**Screening crystals that contain scandium by maximum zone-centre phonon frequency without LO shift**

I look among 13 crystals that contain scandium for one with a maximum zone-centre phonon frequency without LO shift of 582.8 cm⁻¹ within 20.0 cm⁻¹, calculating each candidate in turn with PET-OMAD-S in UPET 0.3.1.

Below, the candidates are listed with their known mean atomic mass.

```
candidate              mean atomic mass (u)
YScAlN3 (C2/m)                         33.8
ScNbCS (R3m)                           45.5
ScTaInC (P6_3mc)                       88.2
Sc5InN6 (Cm)                           35.3
ScCuAs2 (P4/nmm)                       64.6
NaScTeS (R3m)                          56.9
ScAlAu2 (Heusler)                     116.5
Li2ScAg2 (C2/m)                        54.9
ScNbSe3 (R-3)                          75.0
Sc2H2C (I-4m2)                         20.8
MgScGe (P6_3/mmc)                      47.3
ScNiSb (half-Heusler)                  75.1
ScCu2 (I4/mmm)                         57.3
```

I chose candidates with this in mind: among crystals that contain scandium, earlier results show that the maximum zone-centre phonon frequency without LO shift is mostly lower where the mean atomic mass is higher.

Starting with ScNiSb, I obtain a maximum zone-centre phonon frequency without LO shift of 245.2 cm⁻¹.

The result is too low. I move to a lower mean atomic mass and try Li2ScAg2 (54.9 u), which gives 404.6 cm⁻¹.

From a straight line through the last two points, the target should lie at a mean atomic mass of about 32.3 u. Among the remaining crystals, YScAlN3 at 33.8 u is closest. It gives 751.3 cm⁻¹.

A straight line through the last two results puts the target at a mean atomic mass of about 44.1 u. Of the remaining candidates, ScNbCS comes nearest (45.5 u), and it gives 556.0 cm⁻¹.

The last result falls short, so I turn to Sc5InN6, whose mean atomic mass of 35.3 u is lower. This gives 644.0 cm⁻¹.

I am ending the search without a match. From the results so far and the rule that guided the search, the crystal I want should have a mean atomic mass between 35.3 u and 45.5 u, but none of the untried candidates falls in that range. The closest result was that of ScNbCS, at 556.0 cm⁻¹.